### Thickness of a film with (001) faces as a means of setting the net spin moment per atom of Fe (bcc)

We seek the thickness of a film with (001) faces at which the net spin moment per atom of Fe (bcc) equals 2.39 μB to within 0.02 μB. The calculations use PBE as implemented in FLEUR. Runs are limited to 4.2, 8.5, 12.7 and 17 Å, and no intermediate settings are available.

A first calculation is made at 8.5 Å and gives 2.64 μB.
Because this is above the target and one run cannot show the trend, a second run at 4.2 Å is needed. It yields 2.81 μB.
The direction was wrong, so the search continues on the other side, at 12.7 Å. It yields 2.45 μB.
This step went the right way without reaching the target. Continuing in the same direction to 17 Å gives 2.39 μB.
With this, the target of 2.39 μB is met within the tolerance, and the search stops here.